### Adjusting biaxial strain in the (001) plane to reach a target band gap in HfO2 (P2_1/c)

For HfO2 (P2_1/c), the biaxial strain in the (001) plane is varied until the band gap comes to 4.553 eV within 0.007 eV, with each run calculated by r2SCAN in GPAW. At present, the calculations can be carried out at -1.2, 0, +1.2 and +2.4 % only.

The search begins at 0 %, which gives 4.599 eV.

That is too high, and one run does not show which way to go, so a second run follows at +2.4 %. It gives 4.515 eV.

Next, +1.2 % is chosen as the setting nearest to +1.3 %, where a straight line through the last two runs meets the target. It gives 4.557 eV.

This lies within the tolerance, so the search ends here.